Aim of this series: pick out, from 13 crystals that contain selenium, a crystal with a density of 4.59 g/cm³ within 0.10 g/cm³, calculating one candidate at a time with PBE in VASP.

Candidates, with their mean atomic mass already known:

| candidate | structure | mean atomic mass (u) |
|---|---|---|
| PtSe2 | I4/mcm | 117.7 |
| Si4Se3 | Pmm2 | 49.9 |
| CaBeSe | P6_3/mmc | 42.7 |
| Rb4BaSe3 | P-6m2 | 89.5 |
| K3Ca3Se | Pm-3m | 45.2 |
| Pd3PtSe8 | P-1 | 95.5 |
| Si3Se2 | I-4m2 | 48.4 |
| Ga3InSe2 | P6mm | 80.3 |
| Sb2Se3 | P4mm | 96.1 |
| ScSn3Se | P-6m2 | 96.0 |
| Sn2As2Se | Cmmm | 93.2 |
| TiGaSe3 | P4/mmm | 70.9 |
| Be3Se2O | P-4m2 | 33.5 |

Earlier results for crystals that contain selenium showed that those with a higher mean atomic mass mostly had a higher density. This guided the choice of candidates.

First candidate: K3Ca3Se. Its density came out as 1.44 g/cm³.

Since the value was too low, the next candidate needed a higher mean atomic mass. Rb4BaSe3, at 89.5 u, was run and gave 2.95 g/cm³.

Below target, so the search went to PtSe2, whose mean atomic mass of 117.7 u is higher. Result: 10.01 g/cm³.

From a straight line through the last two points, the target lay at a mean atomic mass of about 96.1 u. Sb2Se3, at 96.1 u, was the closest match left, and it gave 4.56 g/cm³.

The value fell within the tolerance, so the search ended with this crystal.